The task is to find which of 14 crystals that contain tin has a volume per atom of 13.6 Å³, within 0.6 Å³. The volume per atom is calculated for one candidate at a time, with r2SCAN+rVV10 in VASP. Each candidate's mean atomic mass is given in the following table.

| candidate | mean atomic mass (u) |
|---|---|
| SnSe (Pnma) | 98.8 |
| Mn3Sn (Cu3Au type) | 70.9 |
| Sn2SeS (Pmm2) | 87.1 |
| TiSn2Se6 (C2/m) | 84.3 |
| NaSn2As2 (R-3m) | 82.1 |
| CdSnTeSe (Pm) | 109.4 |
| BaSn2PbO6 (P4/mmm) | 67.8 |
| MnNi6Sn (P4/mmm) | 65.7 |
| Sn8TeO7 (Cm) | 74.3 |
| SrSnO3 (cubic perovskite) | 50.9 |
| Sn3N4 (I-43d) | 58.9 |
| InCuSn (half-Heusler) | 99.0 |
| MgSnS2 (P4mm) | 51.8 |
| NbSiSnC (R3m) | 62.9 |

Among crystals that contain tin, a higher mean atomic mass mostly goes with a larger volume per atom. Earlier results show this. The choice of candidate follows from it. NbSiSnC is calculated first. Its volume per atom is 16.7 Å³. This lies above the target. The search moves to a lower mean atomic mass. The candidate is MgSnS2 (51.8 u), and it gives 24.6 Å³. The value for MgSnS2 lies further off than before. Other things besides the mean atomic mass matter. The search proceeds. Since the value is above the target, SrSnO3 is chosen next for its lower mean atomic mass of 50.9 u. It yields 13.3 Å³. That is the crystal looked for. No further candidates are needed.